The task is to determine the biaxial strain in the (0001) plane that brings the strain normal to the plane of Si3N4 (P6_3/m) to 0.44 % ± 0.04 %, by calculations with PBEsol in Quantum ESPRESSO 7.5. Only the settings -1, -0.5, +0.5 and +1 % can be computed.

Run one is made at -0.5 % and gives 0.22 %.

It is established that a crystal that is stretched in a plane usually gets thinner across it. With the value so far too low, the search continues at -1 %. The result is 0.45 %.

The search ends here, after two runs. The result is within the tolerance.